The question is which biaxial strain in the (0001) plane brings the volume per atom of Y3TiO6 (P-62m) to 16.94 Å³, within 0.02 Å³. Calculations with PBEsol in VASP answer it. The available settings are 0, +0.75, +1.5 and +2.25 %. No others can be run.

The first run, at 0 %, gives 16.80 Å³.
So far the result is too low. Since stretching a crystal usually gives it more volume, the next setting is +1.5 %. It gave 17.09 Å³.
A straight line through the last two runs reaches the target near +0.72 %. The nearest available setting is +0.75 %. It gives 16.94 Å³.
This matches the target within the tolerance. The search ends here.